# Which of the crystals that contain aluminium has the effective electron mass we need

My goal was to find, among 13 crystals that contain aluminium, one whose effective electron mass comes to 0.14 mₑ within 0.02 mₑ. I ran PBEsol+D3 calculations in GPAW for one candidate at a time. Here is the minimum direct gap for each candidate, taken from earlier calculations:

```
candidate,structure,minimum direct gap (eV)
Al2CdS4,spinel,2.50
Al2HgS4,spinel,1.46
Al4Sb3As,Amm2,0.50
AlGa3P4,P3m1,1.47
Al4Se3S,P3m1,2.15
Ga3AlAs4,P3m1,0.66
Al2PBr,R3m,0.76
Al2GaAs2P,P3m1,1.46
Al5GaN6,P3m1,3.39
AlP,zinc blende,3.24
AlIn2Sb2P,I-4m2,0.33
Al3SbAs2,P3m1,0.77
AlInAs2,P-4m2,0.76
```

From what we already know about crystals that contain aluminium, a larger effective electron mass usually comes with a larger minimum direct gap. That guided the next pick.

1. The first candidate was Ga3AlAs4. Its effective electron mass is 0.06 mₑ.
2. That was too low. I tried Al2HgS4 next, with a minimum direct gap of 1.46 eV, which is larger, and found 0.14 mₑ.

So this is the crystal I was looking for, and I stopped after two runs.